We search for the biaxial strain in the (001) plane at which the mean nearest-neighbour distance of Sr2HfRuO6 (C2/m) reaches 2.115 Å within 0.001 Å, using PBE calculations in VASP. The available settings are limited to -2, -1, 0, +1 and +2 %.

A first run at -1 % gives a value of 2.119 Å. So far the result is too high. From physics, stretching a crystal usually moves its atoms apart. This points to -2 %, and the run gives 2.115 Å. This lies within the tolerance of the target, and the search ends here.